At which pressure does the volume per atom of ZnCdO2 (P4/mmm) reach 11.356 Å³, within 0.040 Å³? PBEsol calculations in Quantum ESPRESSO 7.5 answer this. Runs are possible at 0, 3, 6 and 12 GPa, and at no other setting.

The first run, at 0 GPa, gives 11.552 Å³.

We know that pressure lowers the volume per atom. With the current value too high, this points to 3 GPa, which yields 11.345 Å³.

That is close enough to the target 11.356 Å³, and the search ends. It takes two runs in total.